This record addresses the following question: at which share of Ga replaced by In does the lattice parameter c of Ga2C3N6 (R-3c) reach 28.9360 Å, within 0.0500 Å? The answer is determined by calculations with PBEsol in the unnamed plane-wave code. Calculations are available only at the following settings: 0, 25, 50, 75 and 100 %.

The first run, at 75 %, gives 28.6615 Å.

Being too low, the result calls for a second run. With no direction known from one run, 100 % is chosen, giving 28.9479 Å. With this result the target of 28.9360 Å is met within the tolerance, and the search ends.